We have 11 crystals that contain chromium. We look for one with a formation energy of −2.0894 eV/atom, within 0.0700 eV/atom. Each candidate is calculated separately with PBEsol, using VASP.

Earlier calculations give the mean nearest-neighbour distance of each candidate. They are listed below.

<table>
<tr><th>candidate</th><th>mean nearest-neighbour distance (Å)</th></tr>
<tr><td>CrIn6O12 (R-3)</td><td>1.98</td></tr>
<tr><td>Sr2TiCrTe6 (P-3m1)</td><td>2.86</td></tr>
<tr><td>Mg2CrSO8 (Amm2)</td><td>1.64</td></tr>
<tr><td>TaCrAlC (P6_3mc)</td><td>2.18</td></tr>
<tr><td>NbVCr2O8 (Pmmm)</td><td>1.93</td></tr>
<tr><td>Hf4Cr3N7 (C2/m)</td><td>2.12</td></tr>
<tr><td>NbCrW2C4 (Pmm2)</td><td>2.13</td></tr>
<tr><td>Cr4CN3 (Pm-3m)</td><td>2.02</td></tr>
<tr><td>Zr2CrMo5N8 (P2/m)</td><td>2.13</td></tr>
<tr><td>MnCr2O4 (I4_1md)</td><td>1.98</td></tr>
<tr><td>K3LiCr2O8 (P-3m1)</td><td>1.91</td></tr>
</table>

Earlier results for crystals that contain chromium show that those with a larger mean nearest-neighbour distance mostly have a higher formation energy. We use this to choose the next candidate.

For NbCrW2C4, the first candidate, we get −0.1394 eV/atom.

The result lies above the target. So we turn to Mg2CrSO8, which has a smaller mean nearest-neighbour distance of 1.64 Å. Its value is −2.1366 eV/atom.

The search ends here, since this crystal is the one we looked for.